Which biaxial strain in the (001) plane brings the in-plane stress of Cs2Nb2I3Br3 (Amm2) to −0.25 GPa? We accept anything within 0.04 GPa. To find out, we run LDA in the unnamed code. There are runs at -1, -0.5, +0.5 and +1 %. Those are the only settings we can use.

The search begins at +0.5 %, which gives 0.21 GPa. Right now we are too high. From physics, more stretching needs more tensile stress. So the next run should use −0.5 %. That run gives −0.22 GPa. This meets the target −0.25 GPa within the tolerance. No more runs are needed.